Sought: a crystal among 9 barium-doped crystals whose substitution energy is 1.321 eV, within 0.300 eV. The substitution energy is obtained with HSE06 in the unnamed code, for one candidate at a time.

Values of the distance to the site's neighbours from earlier calculations are given below for all candidates.

```
candidate  crystal structure                      defect  mean distance to neighbours (Å)
ZrO2                P4_2/nmc  Ba-doped, cell of 48 atoms                             2.57
CaWO4                 I4_1/a  Ba-doped, cell of 24 atoms                             2.66
SrGa2Te4                Cccm  Ba-doped, cell of 28 atoms                             3.58
Na2Ge3P3                C2/m  Ba-doped, cell of 32 atoms                             3.47
KNbO3                   Amm2  Ba-doped, cell of 30 atoms                             2.81
MgO2                    Pa-3  Ba-doped, cell of 48 atoms                             2.53
SrSiO3      cubic perovskite  Ba-doped, cell of 40 atoms                             2.63
TiN                rock salt  Ba-doped, cell of 54 atoms                             2.40
Hf3N4                  I-43d  Ba-doped, cell of 28 atoms                             2.66
```

A trend known from earlier results for barium-doped crystals was used: a larger distance to the site's neighbours mostly goes with a lower substitution energy. For the first candidate, Ba-doped CaWO4, a value of 0.477 eV is found. With the result too low, Ba-doped ZrO2 is taken next, as its distance to the site's neighbours of 2.57 Å is smaller. It gives 6.996 eV. With the result too high, Ba-doped SrSiO3 is taken next, as its distance to the site's neighbours of 2.63 Å is larger. It gives 1.446 eV. The target of 1.321 eV is matched within the tolerance by this crystal, and the search was closed after three runs.